# Dependence of the mean nearest-neighbour distance of WMo7 (Im-3m) on strain along [001] under uniaxial stress

At what strain along [001] under uniaxial stress does the mean nearest-neighbour distance of WMo7 (Im-3m) reach 2.7323 Å within 0.0005 Å? Runs with MACE-MPA-0 in MACE settle this. Calculations are available only at -3, -2, -1 and 0 %, so the answer must be chosen from these settings.

In the first run, at -3 %, the value obtained is 2.7223 Å. Because stretching a crystal usually moves its atoms apart, a value that is too low calls for a move to -1 %. That setting gives 2.7288 Å. A linear estimate from the last two results puts the target at about +0.1 %, so the run is made at 0 %, the closest setting available, and gives 2.7326 Å. The target of 2.7323 Å is thereby reached within the tolerance, after three runs in total.

All runs discussed so far are collected in the following table in chronological order.

\begin{tabular}{lr}
\hline
strain (\%) & mean nearest-neighbour distance (Å) \\
\hline
-3 & 2.7223 \\
-1 & 2.7288 \\
0 & 2.7326 \\
\hline
\end{tabular}